The aim is to find, among 10 crystals that contain oxygen, one with an elastic constant C44 of 72.7 GPa, within 3.0 GPa. Candidates are calculated one after another with PBEsol in the unnamed plane-wave code.

The table below gives the formation energy of every candidate, taken from earlier calculations.

```
candidate	structure	formation energy (eV/atom)
NaLiNb2O6	R3	-2.57
BaCa3Sb2O	I4mm	-1.68
Zn4SiSnO8	F-43m	-1.71
TiO2	rutile	-3.11
CdO	wurtzite	-1.02
SnSiO4	I4_1md	-2.13
Zn2GaIn3O8	R-3m	-1.62
SrBi2O6	P-31m	-1.43
MoSnO4	I4_1md	-1.75
KBiO2	R-3m	-1.33
```

Earlier results for crystals that contain oxygen show that those with a higher formation energy mostly have a lower elastic constant C44. This guides the choice of the next candidate. First comes TiO2, with an elastic constant C44 of 120.1 GPa. Since the value is too high, SnSiO4 is chosen next for its higher formation energy, -2.13 eV/atom. It gives 73.0 GPa. That settles it: this is the crystal that was looked for.